We have 10 crystals that contain lithium and want one with a maximum zone-centre phonon frequency without LO shift of 341 cm⁻¹, give or take 20 cm⁻¹. The maximum zone-centre phonon frequency without LO shift is calculated with HSE06, using the unnamed code, for one crystal at a time. The mean atomic mass of all candidates is known beforehand and is given in the table.

```
candidate   structure  mean atomic mass (u)
LiAl2AgTe4        I-4                 84.90
LiAgB2O4          I-4                 25.05
Li3N        ReO3 type                  8.71
LiCo2Ge       Heusler                 49.36
LiAgB2Te4         I-4                 80.85
LiCdAgSiS4        I-4                 47.94
LiAgB2Se4         I-4                 56.54
LiAgB2S4          I-4                 33.08
LiNbO3            R3c                 29.57
Li2Al2SeS3         C2                 30.37
```

Earlier results for crystals that contain lithium show that those with a higher mean atomic mass mostly have a lower maximum zone-centre phonon frequency without LO shift. We use this to guide the choice.

Our first calculation is for LiAgB2S4, with a result of 691 cm⁻¹. To bring the result down, we pick a crystal with a higher mean atomic mass, namely LiAgB2Te4 at 80.85 u. The calculation gives 552 cm⁻¹. Since we are above the target, we move to a higher mean atomic mass. The candidate is LiAl2AgTe4 (84.90 u), and it gives 329 cm⁻¹. This crystal is the one we were looking for, since its result lies within the tolerance of the target.